The target is a density of 8.211 g/cm³ for TbSe (rock salt), within 0.030 g/cm³, and the setting to find is the biaxial strain in the (001) plane. The runs used CHGNet 0.3.0 in the chgnet package. The available settings for runs are -2, -1, 0, +1 and +2 %, and no others.

Run one, at 0 %: 8.075 g/cm³. The value so far is too low. Since stretching a crystal usually lowers its density, the next run was -2 %, which gave 8.344 g/cm³.

From a straight line through the last two points, the target falls at about -1.0 %. At -1 %, the nearest setting, the result is 8.217 g/cm³. That is close enough to 8.211 g/cm³, so no further runs are needed.